# Matching a desired ionisation energy across films with (11-20) faces that contain selenium

The aim was to identify, among 11 films with (11-20) faces that contain selenium, a crystal whose ionisation energy is 4.6 eV to within 0.1 eV, with each candidate calculated in turn by r2SCAN in VASP 6.6.1. The geometries were taken from earlier relaxations performed with PBEsol.

The band gap of each candidate is known from earlier calculations and is listed in the following table.

| candidate | crystal structure | film | band gap (eV) |
|---|---|---|---|
| Pb2SeS(11-20) | P3m1 | 5.0 Å | 2.02 |
| SnPbTeSe(11-20) | R3m | 6.6 Å | 0.46 |
| MgSe(11-20) | wurtzite | 4.2 Å | 3.70 |
| Y3Al3Se2O7(11-20) | – | 8 Å, Se at the surface | 3.03 |
| MgHgTeSe(11-20) | R3m | 6.7 Å | 1.72 |
| Cd5SeS4(11-20) | R3m | 8.3 Å | 2.05 |
| Mg5SeS4(11-20) | R3m | 6.0 Å | 3.48 |
| Sn2TeSe(11-20) | R-3m | 8.7 Å | 0.73 |
| Sn2SeS(11-20) | R-3m | 4.1 Å | 1.50 |
| MgCdSe2(11-20) | R3m | 8.5 Å | 2.50 |
| Y6Sc3Al3Se4O14(11-20) | – | 8 Å, Se at the surface | 2.93 |

Since earlier results for films with (11-20) faces that contain selenium show that a larger band gap mostly goes with a higher ionisation energy, the candidates are chosen with this in mind. We began with MgCdSe2(11-20), whose ionisation energy comes out as 6.3 eV. The value lies above the target, and the next candidate, Sn2TeSe(11-20), has a smaller band gap of 0.73 eV. It yields 4.6 eV. As this value agrees with 4.6 eV within the tolerance, this is the crystal sought, and the search ends here.